**Setting the mean nearest-neighbour distance of TiH (P4_2/mmc) by varying the pressure**

Our question concerns TiH (P4_2/mmc): which pressure yields a mean nearest-neighbour distance of 1.8277 Å within 0.0020 Å? We proceed by running PBE calculations in VASP 6.6.1. Since calculations could be done at 0, 2.5, 5, 7.5 and 10 GPa only, the question must be answered among these values.

The search opens with a run at 0 GPa, which gives 1.8697 Å. With the value too high, the relevant fact is that pressure usually brings the atoms closer together. Accordingly the next run uses 5 GPa, giving 1.8472 Å.

The linear estimate from the last two runs is about 9.3 GPa. The nearest setting we can use is 10 GPa, giving 1.8277 Å. We have thus reached 1.8277 Å within the tolerance, and the search finishes here.